We determine the strain along [11-20] under uniaxial stress at which YHSe (P-6m2) attains a density of 5.95 g/cm³ to within 0.01 g/cm³, using PBEsol in GPAW. The accessible settings are restricted to -2.4, -1.2, 0, +1.2 and +2.4 %.

The first run, at +2.4 %, gives 5.78 g/cm³.
The value obtained so far is too low. It is known that stretching a crystal usually lowers its density, so the search moves to +1.2 % and obtains 5.82 g/cm³.
From a straight line through the last two runs, the target lies near −2.7 %. Running at the nearest setting, −2.4 %, yields 5.95 g/cm³.
This lies within the tolerance, and the search ends after three runs.